I wanted to find the biaxial strain in the (0001) plane at which In2SeS (P-6m2) had a minimum direct gap of 0.25 eV, to within 0.02 eV, and ran PBE+D3 calculations in CP2K 2026.2 to find it. I was limited to runs at -1.6, -0.8, 0 and +0.8 %, so no intermediate settings were tried.

I started at 0 %, which gave 0.37 eV. Too high, and one point was not enough to know the direction. A second run at -1.6 % gave 0.65 eV.

Drawing a straight line through the last two results put the target at roughly +0.69 %, so I ran the closest available setting, +0.8 %. It gave 0.24 eV. With that run inside the tolerance, the search was complete after three runs.